Using VASP with PBEsol, we determined which share of Cl replaced by Br brings the lattice parameter a of MgCl2 (single layer) to 3.61 Å, allowing a deviation of 0.01 Å. Runs are available at 0, 16.7, 66.7, 83.3 and 100 % and at no other settings.

Starting at 66.7 %, we obtain 3.74 Å. Since the first value is above the target and its dependence on the setting is not yet known, a second run at 16.7 % was made. The result is 3.65 Å. This moves towards the target but does not reach it. Continuing in the same direction to 0 % yields 3.61 Å. As this falls within the tolerance, the search stops, having taken three runs in total.

The following table gives every run mentioned above, in the sequence in which the runs were carried out.

| share replaced (%) | a (Å) |
|---|---|
| 66.7 | 3.74 |
| 16.7 | 3.65 |
| 0 | 3.61 |